The question is which of 13 crystals of four elements has a minimum direct gap of 3.83 eV, within 0.10 eV. We calculate the minimum direct gap with PBE0 in PySCF, one candidate at a time. The crystal structures were relaxed beforehand with r2SCAN, a different method from the one used for these values.

Below is the mean atomic mass of each candidate, which is available before any of the new calculations.

```
candidate,mean atomic mass (u)
AlGaInN3 (P3m1),42.3
LaCuTeO (P4/nmm),86.5
VCu3SeS3 (R3m),52.1
Al4SbAsP2 (P-42m),45.8
Ga4SbAsP2 (P-42m),67.2
RbAuH2S2 (Pm),58.1
AlGaCu2O4 (P-3m1),36.0
In4SbAsP2 (P-42m),89.7
SnPb2Te2Se (P-3m1),144.5
AlGaInSb3 (P3m1),96.1
Al2GaP2N (P3m1),33.3
ScAl2InN4 (P2/m),33.7
AlGaIn2Sb4 (P-4m2),101.7
```

We let earlier results guide the search. For crystals of four elements, those with a higher mean atomic mass have mostly shown a smaller minimum direct gap.

For the first candidate, Al4SbAsP2, the result is 1.83 eV. Too low. We therefore moved to a lower mean atomic mass and took ScAl2InN4, with 33.7 u. It yields 3.89 eV. The result lies close enough to 3.83 eV, which makes this crystal the one we wanted. The search ended after two runs.